# Crystals that contain tellurium screened by minimum direct gap

This search looked for a crystal among 13 crystals that contain tellurium whose minimum direct gap came to 2.690 eV within 0.070 eV, calculating each candidate in turn with r2SCAN in GPAW. Values of the formation energy, taken from earlier calculations, were available for all candidates and are listed below.

```
candidate             formation energy (eV/atom)
BaMgTe2O7 (Ama2)                         −2.0060
CdTe (zinc blende)                       −0.5647
MgZnCd3Te4Se (C222)                      −0.6900
Cd3Te2Se (P3m1)                          −0.6097
Mg3ZnTe4 (P-43m)                         −0.9235
Mg3ZnTeSe2S (Amm2)                       −1.1716
Cs2Te3 (Cmc2_1)                          −0.9205
Zn2BeTeS2 (Imm2)                         −0.8110
NaAlTeS (Pmm2)                           −1.0228
SnPb3Te2Se2 (C2/m)                       −0.5041
Zn4Te3Se (P-43m)                         −0.6263
Pb4Te3Se (C2/m)                          −0.5365
ScAgTeS (I2_12_12_1)                     −1.0460
```

In earlier results for crystals that contain tellurium, those with a higher formation energy had mostly shown a smaller minimum direct gap. The candidates were selected on this basis.

First, Mg3ZnTe4 was calculated, giving 2.437 eV. This was too low, so a crystal with a lower formation energy came next: ScAgTeS, with −1.0460 eV/atom. It gave 1.733 eV. ScAgTeS did not follow the expected trend. Its result lay further from the target, showing that more than the formation energy mattered, and the search continued from there. A result that low called for a lower formation energy. The next candidate, BaMgTe2O7, with a formation energy of −2.0060 eV/atom, gave 2.735 eV. This crystal met the tolerance, and the search stopped after three runs.